The question here is at which strain along [010] under uniaxial stress the effective hole mass of Al2O3 (C2/m) reaches 3.54 mₑ, to within 0.02 mₑ. We answer it with BLYP+D3(BJ) calculations in SIESTA. The crystal structures were relaxed beforehand with LDA. Only the settings -1.6, -0.8, 0, +0.8 and +1.6 % are available for runs.

The search begins with a run at 0 %, giving 3.66 mₑ. This is above the target. With only one point, the direction is not yet clear, so we try -1.6 % next, which gives 3.48 mₑ. From a straight line through the last two runs, the target should lie near -1.07 %. A run at -0.8 %, the nearest setting on offer, gives 3.53 mₑ. The result lies within the tolerance, which ends the search after three runs.